A series of PBE+D4 calculations with CP2K 2026.2 was used to identify the biaxial strain in the (0001) plane at which the minimum direct gap of AlGa3As3P (R3m) comes to 0.64 eV, within 0.02 eV. Prior to these calculations, the geometries were relaxed with PBEsol. Calculations are available only at the following settings: -1, 0, +1 and +2 %.

The first run, at 0 %, gives 0.95 eV. The result is too high. Because one run does not reveal the trend, a further calculation at +1 % was carried out, giving 0.83 eV. A linear estimate from the last two results places the target near +2.6 %. At the closest available setting, +2 %, we obtain 0.64 eV. The tolerance is thus satisfied, and the search terminates after three runs.